### Setting the mean nearest-neighbour distance of W2Mo2Se5S3 (P3m1) by adjusting the pressure

Which pressure brings the mean nearest-neighbour distance of W2Mo2Se5S3 (P3m1) to 2.477 Å, give or take 0.002 Å? The calculations below, done with GFN1-xTB in tblite 0.8.0, settle it. Settings other than 0, 2, 4, 6 and 8 GPa could not be run, so only those values are covered.

First try: 2 GPa, which gives 2.484 Å.
Here the physics helps: pressure usually brings the atoms closer together. With the current value too high, the search moves to 6 GPa, giving 2.468 Å.
A straight line through the last two runs reaches the target at about 3.8 GPa. The nearest available setting is 4 GPa, which gives 2.476 Å.
Close enough: the result is within tolerance, and three runs were needed in total.

The full list of runs, kept in the order they were carried out, is below.

```
pressure (GPa)  mean nearest-neighbour distance (Å)
2                                             2.484
6                                             2.468
4                                             2.476
```